At which biaxial strain in the (110) plane does the mean nearest-neighbour distance of NaPb3 (P4/mmm) come to 3.330 Å, within 0.004 Å? We find out with PBEsol in VASP 6.6.1. We restrict the search to the settings we can compute, which are -2.25, -1.5, -0.75 and 0 %.

The first run, at 0 %, gives 3.382 Å. Here stretching a crystal usually moves its atoms apart. Our result is too high, so −1.5 % is the sensible next step. It yields 3.332 Å. The result is within the tolerance, so no further run is needed.